The question is at which biaxial strain in the (110) plane the band gap of NaNbO3 (P4/mbm) reaches 3.533 eV, within 0.007 eV. Calculations with HSE06@PBE in GPAW 26.7.0 are used to answer it. The atomic positions and cell shapes had been optimised with PBE in advance. No settings other than -1, 0, +1 and +2 % can be run.

The initial run is made at +2 % and gives 3.395 eV. The first run used an extreme setting, and its value was too low. Only settings on one side therefore remain. The next run uses 0 %. It gives 3.512 eV.

Since the last step fell short, the setting is pushed further to -1 %. The result is 3.535 eV. With this value the target is reached within the tolerance. The search is complete.